Among 13 crystals of three elements, we seek one whose bulk modulus is 41.85 GPa, to within 8.00 GPa. Each candidate is calculated in turn with PET-OMat-S, using UPET 0.3.1.

The table below lists the volume per atom of the candidates, as obtained in earlier calculations.

| candidate | structure | volume per atom (Å³) |
|---|---|---|
| Hf2VC3 | P2_1/m | 11.3 |
| TiInAs2 | P3m1 | 27.1 |
| TiNbS4 | P2_1/c | 19.7 |
| Ta3NbC4 | Pmm2 | 11.6 |
| BeSiAs2 | I-42d | 19.4 |
| Pd2SiGe | Pmma | 15.3 |
| Cd4SnSe5 | I4/mmm | 24.5 |
| Sc3CoCu2 | P-3m1 | 16.5 |
| K2LiAs | Cmcm | 31.1 |
| Al2CoCu2 | R3m | 13.0 |
| Sc5GaN6 | P-62m | 13.3 |
| Li4Se3S | P3m1 | 18.7 |
| LaCu3Sn2 | P6/mmm | 20.2 |

Since earlier results for crystals of three elements show that a larger volume per atom mostly accompanies a lower bulk modulus, we let the volume per atom guide the choice. For LaCu3Sn2, the first candidate, the bulk modulus is found to be 75.44 GPa. Since the value is too high, the next candidate should have a larger volume per atom. We choose Cd4SnSe5 (24.5 Å³), which gives 54.89 GPa. Joining the last two results by a straight line, we expect the target at a volume per atom of roughly 27.2 Å³. Among the candidates left, TiInAs2 (27.1 Å³) is nearest, and its result is 52.71 GPa. The result exceeds the target. We therefore turn to K2LiAs, whose volume per atom is larger at 31.1 Å³, and obtain 15.98 GPa. Let us summarize the search. Following its rule and the results gathered, one expects the desired crystal to have a volume per atom no lower than 27.1 Å³ and no higher than 31.1 Å³. Inspection of the remaining candidates shows that none has a volume per atom in this interval, so the search yields no crystal. For comparison, TiInAs2 gave the closest value, 52.71 GPa, over the four runs carried out.